Matching a wanted electronic permittivity within crystals of space group I4/mmm

The task: find, among 12 crystals of space group I4/mmm, a crystal whose electronic permittivity is 3.189 within 0.100. We run PBEsol in the unnamed plane-wave code, one candidate at a time.

We already have the band gap for all candidates from earlier calculations. Here they are.

| candidate | band gap (eV) |
|---|---|
| BaO2 | 2.1 |
| Na5BrCl4 | 4.6 |
| Ba2PbO4 | 1.4 |
| Na4Li2CdBr8 | 3.3 |
| K2Na3Br5 | 4.0 |
| Sr2TiO4 | 2.0 |
| SrO2 | 2.8 |
| Cd3Cl4F2 | 2.4 |
| Ca2SiO4 | 4.3 |
| PaNa3F8 | 4.5 |
| Cu5BrCl4 | 0.3 |
| K2Na2I2O | 1.4 |

Among crystals of space group I4/mmm, a larger band gap has mostly gone with a lower electronic permittivity in earlier results. That guides which candidate we try. First up is K2Na3Br5, which gives 2.789. The result falls short, so we pick Na4Li2CdBr8, whose band gap is smaller at 3.3 eV. We get 3.232. So this crystal is the one we were looking for.